For TiN (rock salt), the strain along [001] under uniaxial stress is varied until the Fermi velocity equals 6.843 ×10⁵ m/s within 0.020 ×10⁵ m/s. Each run uses PBE in VASP 6.6.1. The settings at which a run can be performed are -3, -1.5, 0, +1.5 and +3 %, and no intermediate values are available.

Run 1 is made at 0 %. Result: 6.953 ×10⁵ m/s.

Since the value is too high and its dependence on the setting is not yet known, a second run is made at +3 %. It gives 6.743 ×10⁵ m/s.

The last two runs define a straight line that meets the target at about +1.6 %. At +1.5 %, the nearest setting available, the result is 6.848 ×10⁵ m/s.

This meets the target of 6.843 ×10⁵ m/s within the tolerance, and the search is complete after three runs.